Aim: among 13 crystals that contain sulfur, find one with a minimum direct gap of 5.66 eV, within 0.10 eV. Candidates are calculated one by one with PBE0 in VASP 6.6.1. Crystal structures were relaxed with PBEsol before these calculations. Below are the candidates and their already known mean atomic mass.

| candidate | mean atomic mass (u) |
|---|---|
| Cd2Pb2SeS3 (P3m1) | 102 |
| Zn4Te3S (Pmm2) | 85 |
| Zn4TeSeS2 (P3m1) | 67 |
| CdHgS2 (P3m1) | 94 |
| CdHgSeS (P3m1) | 106 |
| MgS (rock salt) | 28 |
| CdPb2SeS2 (P-3m1) | 112 |
| LiGaS2 (I-42d) | 35 |
| Hg4TeSeS2 (P3m1) | 134 |
| CdPbSeS (R3m) | 108 |
| LiScS2 (R-3m) | 29 |
| Sc2PbS4 (Pnma) | 61 |
| ScCuS2 (P3m1) | 43 |

Earlier results suggest a rule for crystals that contain sulfur. Those with a higher mean atomic mass mostly show a smaller minimum direct gap, and the next candidate is picked accordingly. Starting with CdHgSeS, the result is 1.46 eV. Since the value is too low, MgS is chosen for its lower mean atomic mass of 28 u. Its result is 5.66 eV. This crystal is the one sought. The search is complete after two runs.